### Search among crystals of three elements for a target estimated Vickers hardness

Among 10 crystals of three elements, which one has an estimated Vickers hardness of 17.1 GPa, within 0.5 GPa? PET-OMAD-S calculations in UPET are run for one candidate at a time.

The table below gives the bulk modulus of every candidate. These values come from earlier calculations.

| candidate | bulk modulus (GPa) |
|---|---|
| Ga3BP4 (P-43m) | 96.22 |
| Ga7BN8 (Pm) | 195.48 |
| AlGa2N3 (P3m1) | 185.47 |
| Al4InSb5 (R3m) | 49.43 |
| Al4AsP3 (P-43m) | 78.48 |
| InAlN2 (Pmc2_1) | 160.69 |
| GaAl3As4 (I-42m) | 66.39 |
| Al8AsP7 (R3m) | 80.92 |
| AlB2N3 (Cmc2_1) | 289.80 |
| Al4AsP3 (Amm2) | 78.62 |

Trend for crystals of three elements: higher bulk modulus, mostly higher estimated Vickers hardness. Used to guide the search.

Starting with GaAl3As4 gives an estimated Vickers hardness of 5.5 GPa. The result is below the target. AlGa2N3 has a higher bulk modulus (185.47 GPa) and is tried next. It gives 15.7 GPa. A straight line through the last two points meets the target near a bulk modulus of 201.81 GPa. Among those left, Ga7BN8 is nearest with 195.48 GPa. Its result is 17.2 GPa. That matches 17.1 GPa. Search done after three runs.